For ZnSiN2 (R3m), the goal is a maximum zone-centre phonon frequency without LO shift of 1020 cm⁻¹, with a tolerance of 2 cm⁻¹. The setting to vary is the biaxial strain in the (0001) plane, and each run is a PBE calculation in VASP 6.6.1. The available runs cover -3, -2, -1 and 0 % and nothing in between.

The first run, at 0 %, gives 985 cm⁻¹. The search began at one boundary of the settings, where the value proved too low. Moving to the only side left, it tries -2 % and finds 1008 cm⁻¹.

Treating the change between the last two runs as linear, we expect the target near -3.0 %. The run at -3 %, the nearest available, gives 1021 cm⁻¹. This lies close enough to the target to end the search.